Setting the volume per atom of Cd2PI (R3m) through the strain along [1-100] under uniaxial stress

The goal is a volume per atom of 31.160 Å³ for Cd2PI (R3m), within 0.020 Å³. We look for the strain along [1-100] under uniaxial stress that gives it. The runs use PBEsol in VASP. The catch is that runs exist for 0, +1, +2 and +3 % and for nothing in between.

The first run is at +2 %. It gives 31.069 Å³.

Right now we are too low. From physics, stretching a crystal usually gives it more volume. So the next run should use +3 %. That run gives 31.170 Å³. This is close enough to 31.160 Å³. We are done, after two runs.